## Matching a wanted density within crystals that contain ruthenium

Which of 11 crystals that contain ruthenium has a density of 11.03 g/cm³, within 0.10 g/cm³? To find out, I calculated the density with PBEsol in SIESTA for one candidate after another. I already had the mean atomic mass of each candidate. The list follows.

```
candidate,structure,mean atomic mass (u)
CoRu,Pmm2,80.0
TiRuW2O8,P2/m,53.7
RuPbS4,Cmmm,72.8
ZrRuAs,P-62m,89.1
Ru6WMo,P-6m2,110.8
MnFeRuBiO6,R3,51.7
TaAlNiRu,P4mm,91.9
RuSe2,Pa-3,86.3
NiRu,P4/mmm,79.9
Al3NiCuRu3,Amm2,63.3
InRuSn4,I4/mcm,115.1
```

In my earlier results for crystals that contain ruthenium, those with a higher mean atomic mass mostly also have a higher density. I used this to guide the choice, but only within crystals that contain ruthenium.

For the first candidate, TiRuW2O8, I obtained 8.28 g/cm³.

To bring the value up, I turned to a crystal with a higher mean atomic mass. That was NiRu, at 79.9 u, which gave 11.12 g/cm³.

With this result within the tolerance, the search is over after two runs, and this is the crystal I was after.